# Locating a target band gap among crystals of space group C2/m that contain oxygen

Among 10 crystals of space group C2/m that contain oxygen, the search is for one with a band gap of 2.6 eV within 0.1 eV, using r2SCAN calculations in VASP, one candidate at a time. Structures used here come from an earlier relaxation with PBE.

Each candidate's mean atomic mass, known beforehand, appears in the table below.

```
candidate,mean atomic mass (u)
Cr2FeAuO4,53
Ga2O3,37
Hf2SiGeO8,49
Pb6Te5O,158
Pb6Se5O,138
Zr2TiSiO8,32
Pb6S5O,118
Mg4SiSnO8,27
TiGe3O8,33
V2MnO6,28
```

Earlier results for crystals of space group C2/m that contain oxygen show that those with a higher mean atomic mass mostly have a smaller band gap, and this guides the choice. The search opens with Hf2SiGeO8, which gives 2.1 eV. With the result too low, Mg4SiSnO8 is chosen for its lower mean atomic mass of 27 u. It yields 3.6 eV. Linear estimation from the last two results suggests a mean atomic mass of about 42 u. With 37 u, Ga2O3 is the nearest candidate left. It yields 2.6 eV. Thus the crystal being looked for is found after three runs.